**A search over thickness of a film with (11-20) faces for a target mean nearest-neighbour distance of VN (WC type)**

Using LDA in CP2K 2026.2, we look for the thickness of a film with (11-20) faces at which the mean nearest-neighbour distance of VN (WC type) comes to 1.974 Å, with a tolerance of 0.002 Å. Our runs are limited to the settings 5.4, 6.8, 8.1 and 9.5 Å.

The first run, at 5.4 Å, gives 1.931 Å. I start at one end of the range, and the result falls short. This leaves settings on one side only. With 8.1 Å, the value becomes 1.964 Å. The direction is right but the step is too small. At 9.5 Å, further along, the result is 1.974 Å. The result falls within the tolerance, so no further run is needed.